Searching crystals of space group I-43m that contain selenium for a chosen volume per atom

One by one, 8 crystals of space group I-43m that contain selenium can be calculated with PET-OMat-S in UPET 0.3.1. The question is which of them has a volume per atom of 32.922 Å³, within 0.200 Å³. What is known in advance is the mean atomic mass of each candidate, given in the following table.

```
candidate  mean atomic mass (u)
Na3SbSe4                  63.33
Tl3AsSe4                 125.49
Na3TaSe4                  70.73
NbTl3Se4                 127.74
VTl3Se4                  122.50
Na3NbSe4                  59.72
TaTl3Se4                 138.75
Na3PSe4                   51.98
```

Within crystals of space group I-43m that contain selenium, earlier results link a higher mean atomic mass to a larger volume per atom in most cases. That link steers the choice.

The first candidate is Na3NbSe4, with a volume per atom of 26.669 Å³. The value is below the target, so the next choice is NbTl3Se4, with a higher mean atomic mass of 127.74 u, and it gives 32.657 Å³. The result lies below the target. We move to a crystal with a higher mean atomic mass, TaTl3Se4 (138.75 u), and get 32.903 Å³. The value lies within the tolerance, which makes this crystal the answer to the search.